Using SevenNet-0+D3(BJ) in SevenNet, we calculate the bulk modulus of one candidate at a time, looking among 12 crystals that contain aluminium for one that gives 149 GPa within 5 GPa.

The table below lists the formation energy of each candidate, taken from earlier calculations.

| candidate | formation energy (eV/atom) |
|---|---|
| Al2AsP (R3m) | -0.51 |
| AlGa3In2Sb6 (P3m1) | -0.06 |
| Al6Sb3As2P (P31m) | -0.25 |
| AlInCu2O4 (C2/m) | -1.60 |
| AlGaIn2O6 (R3) | -2.07 |
| Li2AlGaO4 (C222_1) | -2.46 |
| Al3Ga4As7 (C2) | -0.37 |
| AlGa3Sb2As2 (P3m1) | -0.20 |
| AlGaCu2O4 (C2/m) | -1.75 |
| ZrAl2PbO6 (P4/mmm) | -2.62 |
| ScAl2BiO6 (P2_1/c) | -2.62 |
| AlInCu2O4 (Imm2) | -1.59 |

Among crystals that contain aluminium, earlier results show that the bulk modulus is mostly lower when the formation energy is higher. This guides our choice of candidate.

Our first calculation is for AlGa3Sb2As2, with a result of 55 GPa. To bring the value up toward the target, we try AlGaIn2O6, with a lower formation energy of -2.07 eV/atom. The result is 181 GPa. If the formation energy and the result were linked by a straight line, the target would sit at about -1.60 eV/atom. We choose AlInCu2O4 (C2/m), whose formation energy of -1.60 eV/atom is closest, and get 146 GPa. This lies within the tolerance, so the search ends with this crystal.